r2SCAN calculations in VASP 6.6.1, one candidate at a time, seek a surface energy of 1.298 J/m² (within 0.070 J/m²) among 12 films that contain indium.

For each candidate, the mean nearest-neighbour distance from earlier calculations is as follows.

```
candidate        crystal structure    film  mean nearest-neighbour distance (Å)
AlIn2AsP2(010)                  Cm   8.2 Å                                2.425
AlInBSb3(010)                   Cm   6.2 Å                                2.443
AlGaInN3(001)                 P2_1   9.8 Å                                1.899
AlIn2As3(010)                 Imm2  18.9 Å                                2.520
InCl(001)                     Cmcm  13.4 Å                                2.807
InN(110)               zinc blende   3.5 Å                                2.051
Li2InNi(110)                 F-43m   8.7 Å                                2.565
InI(010)                      Cmcm  12.4 Å                                3.205
GaIn2SbAs2(010)                 Cm   6.4 Å                                2.556
GaIn2Sb2As(010)               Imm2  13.3 Å                                2.635
In3AsP2(11-20)                P3m1   6.3 Å                                2.551
Al2GaInN4(010)                  Cm   6.5 Å                                1.872
```

In earlier results for films that contain indium, the surface energy is mostly lower where the mean nearest-neighbour distance is larger. Candidates are chosen accordingly.

The search starts with In3AsP2(11-20), whose surface energy comes out as 0.702 J/m².

The result is too low, so InN(110) follows, with a smaller mean nearest-neighbour distance of 2.051 Å. It yields 1.287 J/m².

With the result inside the tolerance of the target, this crystal is the one sought. The search took two runs.